## How to find the strain along [100] under uniaxial stress that gives TiNbMo2 (Imm2) a wanted mean nearest-neighbour distance

At which strain along [100] under uniaxial stress does the mean nearest-neighbour distance of TiNbMo2 (Imm2) reach 2.7108 Å, within 0.0006 Å? We answer this with calculations using PET-OMat-S in UPET. Runs are available at -1.6, -0.8, 0, +0.8 and +1.6 % and at no other settings.

The first run, at +1.6 %, gives 2.7235 Å.

Our current value is too high. Because stretching a crystal usually moves its atoms apart, the next run uses +0.8 %, and the result is 2.7198 Å.

A linear estimate from the last two runs points to about −1.15 %. The nearest setting available is −0.8 %, and there the result is 2.7133 Å.

The straight line through our last two points crosses the target near −1.42 %. Running at −1.6 %, the closest setting, gives 2.7105 Å.

That is within the tolerance, and no further runs are needed.

The runs described so far are summarised below, in the order in which they were done.

```
strain (%)  mean nearest-neighbour distance (Å)
1.6                                      2.7235
0.8                                      2.7198
−0.8                                     2.7133
−1.6                                     2.7105
```